### Searching crystals that contain titanium for a target volume per atom

Question: which of 15 crystals that contain titanium has a volume per atom of 17.2 Å³, within 0.3 Å³? The volume per atom is calculated one candidate at a time with PBE in VASP 6.6.1.

Candidates with their known mean atomic mass:

```
candidate           mean atomic mass (u)
TiSb2 (I4/mcm)                        97
Ti2GeO6 (C2)                          29
Ti3VO8 (P-4m2)                        27
TiAl3O6 (R3)                          22
Ti2Ge (R-3m)                          56
Ti3VC2N2 (R-3m)                       31
TiVO3 (R-3)                           29
ZrHf3TiN5 (Imm2)                      74
TiTaAl2 (P2/m)                        71
TiGaNiCu (P4mm)                       60
Ti3CrAl11Ga (P4mm)                    35
TiZnO3 (R3c)                          32
Ti6V2C5 (R-3m)                        35
TiMoN2 (Cc)                           43
Zr2HfTi2O10 (R-3m)                    41
```

For crystals that contain titanium, earlier results link mean atomic mass and volume per atom: where the mean atomic mass is higher, the volume per atom is mostly larger as well. This sets the order of the search. Run 1, Ti3VC2N2: 9.6 Å³. The result is too low. Moving to a higher mean atomic mass, TiTaAl2 at 71 u gives 17.0 Å³. That is within the tolerance around the target of 17.2 Å³, so this crystal is the answer. The search took two runs.